We look for the biaxial strain in the (0001) plane that brings the band gap of MgCdTe2 (R3m) to 2.420 eV (tolerance 0.006 eV), calculating with GLLB-SC in GPAW. Before the calculations, each structure was relaxed with PBEsol. Calculations can be done at -0.75, 0, +0.75 and +1.5 % and at no other setting.

A first run at 0 % comes out at 2.406 eV. The value is below the target. To see which way the setting acts, we try +0.75 % and get 2.362 eV. The result moved away from the target, so we go to the other side, at -0.75 %, and get 2.435 eV. No setting meets the target. -0.75 % and 0 % are neighbours, and 2.420 eV lies between their results, but neither is within the tolerance. The closest is 0 %, at 2.406 eV. A straight line between the two reaches 2.420 eV at about -0.36 %.

Below is a summary of the runs, in the sequence they were carried out.

```
strain (%),band gap (eV)
0,2.406
0.75,2.362
-0.75,2.435
```